Can one of 9 crystals of space group Pm that contain copper reach a formation energy of -0.1734 eV/atom? A match within 0.0300 eV/atom counts. We test candidates one after another with PBEsol, run in Quantum ESPRESSO 7.5. Here are the candidates with their mean atomic mass, which is already known.

| candidate | mean atomic mass (u) |
|---|---|
| ScHfCu2 | 87.6 |
| CuAg5Sn2 | 105.0 |
| Ni2CuAg3Sn2 | 92.7 |
| NiCu5Sn2 | 76.7 |
| CuAgPdSn | 99.1 |
| CrCuSO | 40.9 |
| MgCdCu4Si2Se8 | 67.4 |
| Al6Ni4CuPt | 54.6 |
| Mg2ZnCuO4 | 30.2 |

Among crystals of space group Pm that contain copper, a higher mean atomic mass mostly goes with a higher formation energy, according to earlier results. The search uses this to pick the next candidate.

1. The first candidate is Ni2CuAg3Sn2. Its formation energy comes out at -0.0097 eV/atom.
2. Too high. ScHfCu2 has a lower mean atomic mass, namely 87.6 u, so it comes next. It gives -0.1915 eV/atom.

That is close enough to -0.1734 eV/atom. The search among the crystals ends here.